### Biaxial strain in the (0001) plane as a route to a target maximum zone-centre phonon frequency without LO shift in Al4C3 (R-3m)

Task: find the biaxial strain in the (0001) plane that gives Al4C3 (R-3m) a maximum zone-centre phonon frequency without LO shift of 854.63 cm⁻¹, within 0.40 cm⁻¹. The answer comes from PBEsol calculations done in VASP. The search is limited to the settings -1.5, 0, +1.5 and +3 %, since runs are possible there and nowhere else.

A first run at +3 % gives 863.40 cm⁻¹. The result of the first run, taken at an end of the available settings, is too high. This leaves the settings on one side only. With +1.5 %, the calculation gives 859.91 cm⁻¹.

The direction was right, but the step was too short. Going further to 0 % gives 856.63 cm⁻¹. A linear estimate from the last two runs points to about -0.9 %. The closest setting on offer is -1.5 %. It gives 854.52 cm⁻¹. This result is close enough to the target, so no further run is needed.